The mean nearest-neighbour distance of SiC (wurtzite) should reach 1.8733 Å within 0.0008 Å. The biaxial strain in the (10-10) plane is varied to find the point. Method: Tersoff, program: LAMMPS. The choice is limited to -1, -0.5, 0, +0.5 and +1 %. Runs at other settings are not possible.

At 0 %, the first calculation gives 1.8711 Å. Current value: too low. Since stretching a crystal usually moves its atoms apart, the search moves toward +1 %. The run at +1 % gives 1.8752 Å. A straight line through the last two runs reaches the target at about +0.54 %. The nearest available setting is +0.5 %. It gives 1.8732 Å. The target was 1.8733 Å. This result is within the tolerance. No further runs are needed.